Among 11 crystals that contain magnesium, we look for one that reaches a band gap of 4.4 eV, within 0.2 eV, calculating each candidate with SG4 in VASP 6.6.1.

The table below lists the volume per atom of every candidate, taken from earlier calculations.

```
candidate,structure,volume per atom (Å³)
Mg2Al3GaO8,R-3m,9.7
MgGeN2,I-42d,11.7
MgCdTe2,P-6m2,26.4
Mg3BeC2,Pn-3m,11.7
MgAl2O4,spinel,9.5
MgTe,zinc blende,33.2
MgCdTe2,P-3m1,26.4
MgGa2SiAs4,I-42m,22.9
MgCu2GeSe4,I-4,22.2
MgGeSb2,I-42d,30.9
MgZnCd2O4,Amm2,13.9
```

Earlier results for crystals that contain magnesium guide the search. In these crystals, the band gap is mostly smaller when the volume per atom is larger. A first calculation for MgGeN2 yields 2.6 eV. The value falls short, so the search moves to a smaller volume per atom. MgAl2O4, at 9.5 Å³, returns 5.2 eV. A linear estimate from the last two results points to a volume per atom near 10.2 Å³. The closest remaining candidate is Mg2Al3GaO8 (9.7 Å³), which yields 4.4 eV. The crystal thus fulfils the condition, and the search ends after three runs.